We want to find the biaxial strain in the (100) plane at which the volume per atom of Pd3Bi2Se2 (C2/m) comes to 22.896 Å³, to within 0.030 Å³, using PBE calculations in GPAW 26.7.0. The calculations can be done at -1, 0, +1 and +2 % and at no other settings.

A first run at 0 % yields 22.684 Å³. Our current value was too low. Physics helps here: stretching a crystal usually gives it more volume. That fixes the side of the next setting, +2 %, and the run there gave 23.072 Å³. From a linear estimate through the last two points, the target lies near +1.1 %. We ran the closest available setting, +1 %, and obtained 22.876 Å³. That meets the target of 22.896 Å³ within the tolerance, which ends the search after three runs.